**Searching crystals that contain mercury for a target bulk modulus**

Target: a bulk modulus of 63.4 GPa, within 0.9 GPa. Candidates: 13 crystals that contain mercury. I calculate them one by one with PET-OMAD-S+D3(BJ), in UPET 0.3.1. From previous calculations, the candidates have the following formation energies:

```json
[
  {"candidate": "Cd2Hg2Te3S", "structure": "Pm", "formation energy (eV/atom)": -0.20},
  {"candidate": "MgCdHgS3", "structure": "P3m1", "formation energy (eV/atom)": -0.79},
  {"candidate": "Zn3Cd2HgTe3Se3", "structure": "P31m", "formation energy (eV/atom)": -0.30},
  {"candidate": "ZnCdHgS3", "structure": "Imm2", "formation energy (eV/atom)": -0.58},
  {"candidate": "ZnHg2Te3", "structure": "Imm2", "formation energy (eV/atom)": -0.13},
  {"candidate": "ZnHgS2", "structure": "P3m1", "formation energy (eV/atom)": -0.52},
  {"candidate": "Zn2CdHg2Te5", "structure": "Imm2", "formation energy (eV/atom)": -0.19},
  {"candidate": "ZnCd3HgTe5", "structure": "Cm", "formation energy (eV/atom)": -0.23},
  {"candidate": "ZnHgSe2", "structure": "P3m1", "formation energy (eV/atom)": -0.34},
  {"candidate": "Mg2Cd3Hg3S8", "structure": "P222", "formation energy (eV/atom)": -0.71},
  {"candidate": "ZnCd2HgS4", "structure": "P3m1", "formation energy (eV/atom)": -0.58},
  {"candidate": "MgZnHgS3", "structure": "P3m1", "formation energy (eV/atom)": -0.84},
  {"candidate": "MgBeHgS3", "structure": "P3m1", "formation energy (eV/atom)": -0.86}
]
```

My choice follows earlier results for crystals that contain mercury, in which the bulk modulus is mostly lower where the formation energy is higher.

I begin with ZnCd3HgTe5 and get a bulk modulus of 46.7 GPa.

Too low a result was obtained, and the next candidate, MgCdHgS3, was picked for its lower formation energy of -0.79 eV/atom. Its result is 62.9 GPa.

This crystal fits, which ends the search.